Goal: find the biaxial strain in the (001) plane at which MgSn5O6 (P4mm) has a band gap of 0.85 eV, give or take 0.04 eV. Method: HSE06@PBE in GPAW. Structures: relaxed earlier with PBE+D3(BJ), then used as they were. For this check, the available settings are -1.2, 0, +1.2 and +2.4 %, so the answer has to come from one of those.

Starting at 0 % gives 0.95 eV.
Above target. To see which way to go, the next run is at +2.4 %, with 1.37 eV.
The result got worse, so the next run is on the other side, at -1.2 %, with 0.74 eV.
Neither -1.2 % nor 0 % gets within the tolerance, although the target of 0.85 eV lies between their results and the two settings are neighbours. Closest result: 0.95 eV, from 0 %. By linear interpolation the target corresponds to about -0.6 %.

Below is the full list of runs, in the order I made them.

```
strain (%)  band gap (eV)
0                    0.95
2.4                  1.37
-1.2                 0.74
```